### Screening crystals that contain zinc for a target minimum direct gap

This search covers 13 crystals that contain zinc. The target minimum direct gap is 3.832 eV, within 0.100 eV. Candidates are calculated one after the other with PBE in Quantum ESPRESSO. The structures used here come from a relaxation with PBEsol. That step came first. The candidates, with their known mean atomic mass:

\begin{tabular}{lr}
\hline
candidate & mean atomic mass (u) \\
\hline
Zn3CdS4 (Pm) & 54.6 \\
Hf4Zn3SnO12 (Im-3) & 61.0 \\
Zn2SiO4 (spinel) & 31.8 \\
ZnCd3Te2Se2 (Pm) & 102.0 \\
ZnCd2Se3 (P3m1) & 87.9 \\
Zn2Sn2SeS3 (P3m1) & 67.9 \\
MgZn5O6 (R3) & 37.3 \\
ZnSe (R3m) & 72.2 \\
Ba2ZnTeO6 (Fm-3m) & 56.4 \\
ZnCdHgS3 (P3m1) & 79.1 \\
Mg3ZnO4 (C2/m) & 25.3 \\
Zn3Cd2HgSe6 (P3m1) & 91.3 \\
SrZnO2 (Pnma) & 46.2 \\
\hline
\end{tabular}

Earlier data on crystals that contain zinc: mean atomic mass and minimum direct gap mostly move in opposite directions. So a higher mean atomic mass points to a smaller minimum direct gap. This guides the selection.

The first candidate, ZnCd2Se3, gives 0.640 eV.

The last result is too low, so the search moves to a lower mean atomic mass. Mg3ZnO4 (25.3 u) gives 3.757 eV.

This crystal meets the target. The search is complete.